The search covers 13 crystals that contain oxygen. Target: a band gap of 2.2 eV, within 0.3 eV. Each run is one r2SCAN calculation in VASP 6.6.1 for one candidate. The mean atomic mass is already known for each candidate. The table lists it.

```
candidate      structure  mean atomic mass (u)
NaInW2O8             I-4                 52.79
GaAgO2             I-42d                 52.40
HfTi2MoO8           Pmmm                 41.51
Mg2Sc3GaO8          R-3m                 27.23
TaNbB2O8           I-4m2                 35.29
YOF         half-Heusler                 41.30
Ti4C3O              R-3m                 30.44
BaAlBO3F2          P-62c                 32.64
IrO2                Pa-3                 74.74
Zn4GeO5              R3m                 41.41
CsRbO2              Imm2                 62.59
Ba2CaB2O6           R-3m                 39.30
HgO            CsCl type                108.29
```

Among crystals that contain oxygen, earlier results link mean atomic mass and band gap: those with a higher mean atomic mass mostly have a smaller band gap. This helps us pick. We start with YOF. The result is 6.3 eV. This is too high. So the next crystal should have a higher mean atomic mass. We take IrO2, with mean atomic mass 74.74 u. It gives 0.0 eV. From a straight line through the two most recent points, a mean atomic mass of about 63.06 u is expected to meet the target. Among those left, CsRbO2 (62.59 u) is nearest, and its result is 2.2 eV. So the search ends with this crystal, close enough to 2.2 eV.